I want to know at which strain along [100] under uniaxial stress the mean nearest-neighbour distance of ScBN2 (C2/m) comes to 1.6439 Å, within 0.0010 Å. To find out, I run PET-OMat-S calculations in UPET 0.3.1. The settings at which I am able to carry out runs are -2, -1, 0, +1 and +2 %.

My first run is at +2 %. The result is 1.6679 Å.
My result is too high at this point. Since stretching a crystal usually moves its atoms apart, the next setting should be 0 %. It gives 1.6550 Å.
A straight line through the last two runs reaches the target at about -1.7 %. The nearest setting available is -2 %, which gives 1.6434 Å.
With this I have reached 1.6439 Å within the tolerance, after three runs in all.